At which share of Rh replaced by Au does the volume per atom of ScRh (CsCl type) reach 18.81 Å³, within 0.10 Å³? This is answered by calculations with PET-OMAD-S in UPET 0.3.1. The admissible settings are 0, 33.3, 66.7 and 100 %, and no values between them are computed.

Starting at 66.7 %, the calculation gives 17.97 Å³. This is too low. One run does not show which direction to take, so a second run is made at 33.3 %, giving 17.03 Å³. The last two results, joined by a straight line, meet the target at about 97 %. At 100 %, the available setting closest to this, the result is 18.86 Å³. The result lies within the tolerance of the target value, and the search stops after three runs.